## A search among germanium-doped crystals for a given substitution energy

Which of 10 germanium-doped crystals has a substitution energy of 0.48 eV, within 0.08 eV? To find out, we calculate the substitution energy of one candidate after another with PBE in the unnamed code. Earlier calculations provide the change in volume per atom for every candidate, as summarised below.

\begin{tabular}{lrrr}
\hline
candidate & crystal structure & defect & change in volume (\%) \\
\hline
BP & I-4m2 & Ge-doped, +1.5\% biaxial strain in the (001) plane, cell of 32 atoms & 1.446 \\
SrPtAs & P6\_3/mmc & Ge-doped, cell of 24 atoms & -0.071 \\
CoNi3Si4 & R3 & Ge-doped, cell of 32 atoms & 0.931 \\
In3SbAs2 & Pm & Ge-doped, cell of 24 atoms & -1.748 \\
GaB5As6 & Cm & Ge-doped, cell of 36 atoms & -0.255 \\
InTlP2 & Cm & Ge-doped, −2\% biaxial strain in the (11-20) plane, cell of 36 atoms & -0.163 \\
GaInN2 & R3m & Ge-doped, cell of 28 atoms & 0.756 \\
B2PN & P3m1 & Ge-doped, cell of 36 atoms & 0.514 \\
NbReSi & P-62m & Ge-doped, cell of 27 atoms & 1.446 \\
AlGa2N3 & R3 & Ge-doped, cell of 48 atoms & 0.861 \\
\hline
\end{tabular}

Since earlier results for germanium-doped crystals show that a larger change in volume per atom mostly goes with a higher substitution energy, the change in volume per atom serves as a guide in this search.

The first candidate is Ge-doped NbReSi, and its substitution energy comes out as 1.09 eV. Since the value is too high, the next candidate is Ge-doped GaInN2, with a smaller change in volume per atom of 0.756 %. Its result is 1.06 eV. The result lies above the target. We therefore move to a smaller change in volume per atom and calculate Ge-doped SrPtAs (−0.071 %), which yields 0.50 eV. It matches the target of 0.48 eV within the tolerance, and the search stops after three runs.